Hf3WMo2C3N3 (P31m): the biaxial strain in the (0001) plane required for a given in-plane stress

The biaxial strain in the (0001) plane at which the in-plane stress of Hf3WMo2C3N3 (P31m) reaches −10.8 GPa, within 1.0 GPa, was determined by calculations with MACE-MPA-0 in MACE. The settings at which runs are possible are limited to -2, -1, +1 and +2 %.

First, a run at −1 % was made, giving −4.9 GPa. The run so far gave a value that is too high, and more stretching needs more tensile stress. This points towards −2 %, which was run next and gave −10.5 GPa. The tolerance is met by this value, so the search was concluded.